The task is to find which of 10 crystals that contain lanthanum has an elastic constant C44 of 178.0 GPa, to within 1.0 GPa. The elastic constant C44 is calculated for one candidate at a time with LDA in CP2K. For each candidate, the volume per atom from previous calculations is tabulated below.

```
candidate         structure  volume per atom (Å³)
La2GeBr2               R-3m                31.561
LaPb3            Cu3Au type                28.103
LaSc2S4I             P4/mmm                29.050
LaAlO3     cubic perovskite                10.502
La3Pb            Cu3Au type                30.852
LaYGeI2                 R3m                32.902
LaAs              rock salt                28.027
LaAl2           cubic Laves                21.408
La3Al            Cu3Au type                29.320
LaTlHg2             Heusler                25.036
```

For crystals that contain lanthanum, previous results indicate that the elastic constant C44 is mostly lower where the volume per atom is larger. The choice of the next candidate follows this trend. Starting with LaYGeI2, the elastic constant C44 comes out at 11.0 GPa. Next comes LaAlO3, chosen for its smaller volume per atom of 10.502 Å³ because the last result was too low, and it yields 177.3 GPa. That identifies the crystal sought. The search is complete after two runs.